## Finding the biaxial strain in the (110) plane that gives GaCuS2 (I-42d) a desired volume per atom

At which biaxial strain in the (110) plane does the volume per atom of GaCuS2 (I-42d) come to 18.597 Å³, within a tolerance of 0.040 Å³? To answer this, a series of HSE06 calculations was run in VASP. Calculations are available only at -3.6, -2.4, -1.2 and 0 %, so the answer can be given only in terms of these settings.

At 0 %, the initial run produces 18.889 Å³.

It is established that stretching a crystal usually gives it more volume. As the value found up to this point is too high, the search continued at -2.4 %, where the calculation gave 18.348 Å³.

A straight line through the last two runs reaches the target at about -1.3 %. The nearest available setting is -1.2 %, which gives 18.612 Å³.

The result is thus within the tolerance, which concludes the search after three runs.